## The volume per atom of In4SbAsP2 (Pmm2) as a function of share of In replaced by Al: work so far

For In4SbAsP2 (Pmm2), the task is to tune the share of In replaced by Al until the volume per atom is 23.099 Å³, within 0.300 Å³. Each setting is calculated with PBEsol in the unnamed code. Only the settings 0, 25, 50, 75 and 100 % are available for runs.

A first run at 25 % yields 26.828 Å³.

This is too high. A single run says nothing about which way the value moves, so we tried 75 % as well and got 24.229 Å³.

The last two runs define a straight line that crosses the target at about 97 %. At 100 %, the closest setting we can use, the result is 22.988 Å³.

That result falls inside the tolerance, and the search ends after three runs.